Among 16 crystals that contain magnesium, we are looking for one with a band gap of 3.36 eV, within 0.10 eV. We compute the band gap for one crystal after another, using PBEsol in VASP 6.6.1. Here is the mean nearest-neighbour distance for each candidate, known from earlier calculations:

```
candidate   structure  mean nearest-neighbour distance (Å)
MgSiSb2        Pna2_1                                2.629
MgCoF4           Cmmm                                1.992
LaMg2Ge2        P-3m1                                2.798
MgZnSn2As4       Ama2                                2.499
Mg2TeS          I-42d                                2.543
Mg2HfSiO6          R3                                1.879
Mg2AuSn         F-43m                                2.980
Mg5Pb             R32                                3.185
MgPb        NiAs type                                3.036
MgSc2O4           R3m                                2.015
MgH2             Pa-3                                1.954
MgCd3Cu8        P-4m2                                2.595
Mg2Te3O8         C2/c                                1.935
Mg2GeTe2O2         Cm                                2.098
CaMg2CdS4          Cm                                2.483
Mg3ZnSe4           Cm                                2.505
```

Earlier results for crystals that contain magnesium show that those with a larger mean nearest-neighbour distance mostly have a smaller band gap, and we use this to guide the choice.

1. The first candidate is CaMg2CdS4, which gives 2.46 eV.
2. This is below the target. The next crystal is Mg2GeTe2O2, whose mean nearest-neighbour distance of 2.098 Å is smaller. It gives 0.00 eV.
3. That went the wrong way: Mg2GeTe2O2 took us away from the target. The mean nearest-neighbour distance is only a rough guide. As the result falls short of the target, Mg2HfSiO6, with a smaller mean nearest-neighbour distance of 1.879 Å, is calculated next and gives 4.95 eV.
4. Linearly, the last two results point to a mean nearest-neighbour distance near 1.949 Å. The closest candidate still open is MgH2 at 1.954 Å, which gives 2.45 eV.
5. With the value below the target, Mg2Te3O8 is tried next for its smaller mean nearest-neighbour distance of 1.935 Å. The result is 3.35 eV.

That matches the target of 3.36 eV, and we can stop after five runs.